**Searching crystals that contain gadolinium for the desired bulk modulus**

The aim here is to find which of 12 crystals that contain gadolinium has a bulk modulus of 128 GPa within 4 GPa, calculating the bulk modulus with MACE-MPA-0 in MACE for one candidate at a time.

Previous calculations supply the volume per atom for all candidates, listed in the table that follows.

| candidate | structure | volume per atom (Å³) |
|---|---|---|
| GdAuSn | half-Heusler | 26.057 |
| GdAuSb2 | P4/nmm | 24.768 |
| GdLuIn2 | Heusler | 26.516 |
| GdY3Ni4Sb4 | P-43m | 21.712 |
| SrGdCuO4 | I4mm | 12.794 |
| Gd4BiSbO4 | Pmmn | 20.718 |
| GdLuO3 | P3m1 | 13.546 |
| GdAlHg | P6_3/mmc | 23.080 |
| LaGd3O6 | P3m1 | 14.961 |
| GdTlHg | P6_3/mmc | 26.226 |
| GdYO2 | R3m | 19.233 |
| GdLuO3 | P-3m1 | 13.536 |

Since earlier results for crystals that contain gadolinium mostly pair a larger volume per atom with a lower bulk modulus, candidates were chosen with this in mind.

Starting with GdAuSn, the calculation yields 87 GPa. The value is too low, which points to a crystal with a smaller volume per atom, and GdYO2, whose volume per atom is 19.233 Å³, yields 83 GPa. With GdYO2, the value moves away from the target rather than toward it, so the volume per atom cannot be the whole story. The search therefore continues. To raise the value, the search moves to a smaller volume per atom and takes SrGdCuO4 (12.794 Å³), which gives 134 GPa. The two most recent results, joined by a straight line, point to a volume per atom near 13.552 Å³, and GdLuO3 (P3m1), with 13.546 Å³ the closest of those left, gives 152 GPa. That GdLuO3 (P3m1) moves the result away from the target shows that the volume per atom is not the only factor at work, and the search carries on. To bring the value down, the search moves to a larger volume per atom and takes LaGd3O6 (14.961 Å³), which gives 127 GPa. The value is close enough to 128 GPa to identify this crystal as the one sought, after five runs.